For Ta2Co (I4/mcm), I searched for the thickness of a film with (101) faces that gives a density of states near the Fermi level of 1.089 states/eV per atom within 0.010 states/eV per atom, using calculations with PBE in VASP 6.6.1. The settings available to me were 3.9, 5.8, 7.7 and 9.7 Å, and no others.

I started at 3.9 Å and got 1.305 states/eV per atom. The starting setting was already at the limit of the range, and the value was too high, so only one direction was left to search. The run with 7.7 Å gave 1.146 states/eV per atom. The value was getting closer but had not reached the target yet. I therefore tried 9.7 Å, a bit further on, which gave 1.091 states/eV per atom. Since this lies within the tolerance, I took it as the final result and stopped.